## Search among crystals that contain cobalt for a specified value of the Young's modulus

A Young's modulus of 206.1 GPa, within 5.0 GPa, is sought among 14 crystals that contain cobalt. For this purpose, the candidates are calculated individually with SevenNet at the SevenNet-l3i5 level. Values of volume per atom from earlier calculations are given below for all candidates.

<table>
<tr><th>candidate</th><th>structure</th><th>volume per atom (Å³)</th></tr>
<tr><td>CoCu</td><td>Cm</td><td>11.451</td></tr>
<tr><td>Al4CoRhIr2</td><td>P4/mmm</td><td>13.247</td></tr>
<tr><td>Ti2NbCo8W</td><td>Pmm2</td><td>12.304</td></tr>
<tr><td>TaCo2Rh</td><td>P4/mmm</td><td>13.089</td></tr>
<tr><td>CoCu3Pt3</td><td>Imm2</td><td>13.482</td></tr>
<tr><td>CoNiPd2</td><td>Cm</td><td>13.362</td></tr>
<tr><td>Co2AsP</td><td>Pmn2_1</td><td>12.400</td></tr>
<tr><td>MnFe2CoB2</td><td>Cmm2</td><td>8.899</td></tr>
<tr><td>Nb2Co7WMo3</td><td>R3m</td><td>13.074</td></tr>
<tr><td>CoNiCu</td><td>I4mm</td><td>11.137</td></tr>
<tr><td>Ti2Co3Ir3</td><td>R-3m</td><td>13.364</td></tr>
<tr><td>Hf6Co3NiSi6</td><td>Cm</td><td>15.232</td></tr>
<tr><td>CoNi2Pt</td><td>P2/m</td><td>12.246</td></tr>
<tr><td>BaCoNiAs2</td><td>I-4m2</td><td>20.335</td></tr>
</table>

Candidates were chosen with reference to earlier results for crystals that contain cobalt, which show that a larger volume per atom mostly goes with a lower Young's modulus. For CoCu3Pt3, the first candidate, the Young's modulus is calculated to be 104.4 GPa. This result is too low, so a crystal with a smaller volume per atom is taken next: MnFe2CoB2, with a volume per atom of 8.899 Å³. It gives 269.3 GPa. Assuming a linear relation between the last two points, the target corresponds to a volume per atom of roughly 10.655 Å³. Among the candidates left, CoNiCu is closest at 11.137 Å³, and it yields 208.5 GPa. This is within the tolerance of the target, 206.1 GPa, and this crystal is therefore identified as the one sought. The search ended after three runs.